Band gap as a selection criterion within crystals of three elements

This section describes a search among 12 crystals of three elements for a band gap of 3.5 eV, within a tolerance of 0.1 eV. Each candidate was calculated in turn with SCAN as implemented in GPAW 26.7.0. The crystal structures used here had been relaxed beforehand with PBEsol.

The mean atomic mass of every candidate is known in advance and is listed below.

```
candidate  structure  mean atomic mass (u)
LuTaO4         P-4m2                 69.99
Cd2TeSe        P-4m2                107.85
Pt8Si7Ge          Pm                114.37
La4Ti3O12        R-3                 46.91
Si2N2O        Cmc2_1                 20.04
TiNbMo2      Heusler                 83.17
LiInTe2         P3m1                 94.24
Ca2PI           R-3m                 59.51
Al2GaN3        P-3m1                 27.62
Pb2SeS        Pmn2_1                131.36
SnSiO4          Cmmm                 35.13
Ge4Se3S5          Cm                 57.31
```

The choice is guided by earlier results for crystals of three elements: those with a higher mean atomic mass mostly have a smaller band gap.

1. For the first candidate, LiInTe2, the calculation yields a band gap of 0.3 eV.
2. This is too low, so the next candidate should have a lower mean atomic mass. We chose Al2GaN3, with a mean atomic mass of 27.62 u, which gives 3.5 eV.

With this result, the crystal is identified after two runs.